Finding the pressure that gives HfTiO2 (R-3m) a target mean nearest-neighbour distance

For HfTiO2 (R-3m), I want the pressure that puts the mean nearest-neighbour distance at 2.1737 Å, within 0.0020 Å. The runs use PBEsol in VASP. The available settings are 0, 5, 10 and 15 GPa, and I have no runs between them.

Starting at 15 GPa, I get 2.1336 Å. So far the result is too low, and pressure usually brings the atoms closer together. I therefore tried 10 GPa next and got 2.1458 Å. A straight line through the last two runs reaches the target at about -1.4 GPa. The nearest available setting is 0 GPa, which gives 2.1736 Å. This falls within the tolerance, so I ended the search.

The following table gives every run from the steps above, listed in the order I ran them.

```
pressure (GPa)  mean nearest-neighbour distance (Å)
15                                           2.1336
10                                           2.1458
0                                            2.1736
```